### Screening crystals of space group P6_3mc for a chosen minimum optical phonon frequency

In this section I try to find which of 8 crystals of space group P6_3mc has a minimum optical phonon frequency of 65.57 cm⁻¹ to within 1.00 cm⁻¹, calculating the minimum optical phonon frequency of one candidate after another with PET-OMat-S in UPET.

The bulk modulus of each candidate is already known from earlier calculations and is listed in the table below.

```
candidate	bulk modulus (GPa)
TiGeC2	156.69
Sc5C3N	117.57
LiFeN	74.65
TaCrAlC	159.43
MoSi2C3	203.43
LiMgSb	29.94
TaNiGe	177.28
ScGaAu	94.65
```

Earlier results for crystals of space group P6_3mc show that those with a higher bulk modulus mostly also have a higher minimum optical phonon frequency, and this trend was used to guide the choice of candidates.

The search begins with TiGeC2, for which the calculation gives 80.24 cm⁻¹.

The result is too high, which points to a lower bulk modulus. The next candidate is therefore ScGaAu, with a bulk modulus of 94.65 GPa, and it gives 65.95 cm⁻¹.

As this falls within the allowed deviation from 65.57 cm⁻¹, this crystal is the one that was sought, and the search stopped here.